Searching crystals of space group P1 that contain oxygen for a chosen bulk modulus

We search among 10 crystals of space group P1 that contain oxygen for one with a bulk modulus of 131 GPa. A difference of 2 GPa is allowed. Each candidate is calculated in turn with SevenNet-0 in SevenNet.

For each candidate, earlier calculations provide the formation energy. The following table collects them.

| candidate | formation energy (eV/atom) |
|---|---|
| KNaGa2O4 | -1.7528 |
| ScGa2InO6 | -2.1500 |
| Hf2TiNbO8 | -3.1436 |
| TiSiGe2N4O2 | -1.1681 |
| ScAlGa6O12 | -2.1975 |
| YScSiGeO7 | -2.9229 |
| BaSr3In4O10 | -2.1325 |
| La3Y3TaNbO14 | -3.3834 |
| Si3GeN4O2 | -1.4130 |
| TiSi2GeN4O2 | -1.4269 |

We choose the next candidate with a rule from earlier results. For crystals of space group P1 that contain oxygen, the bulk modulus is mostly lower when the formation energy is higher. We start with TiSi2GeN4O2. The result is 105 GPa. The result is too low. A crystal with a lower formation energy should help. We choose ScAlGa6O12, at -2.1975 eV/atom, and get 149 GPa. The straight line through the last two results reaches the target at a formation energy of about -1.8823 eV/atom, and KNaGa2O4 (-1.7528 eV/atom) is closest among those left. It gives 114 GPa. A linear estimate through the two most recent results gives a formation energy of about -1.9688 eV/atom. Of the candidates still available, BaSr3In4O10 lies nearest at -2.1325 eV/atom, and its result is 98 GPa. Against the rule of thumb, BaSr3In4O10 takes us away from the target. The formation energy is not the only factor. The search continues. To bring the value up, ScGa2InO6 is chosen for its lower formation energy of -2.1500 eV/atom. It yields 130 GPa. With this crystal the search is complete.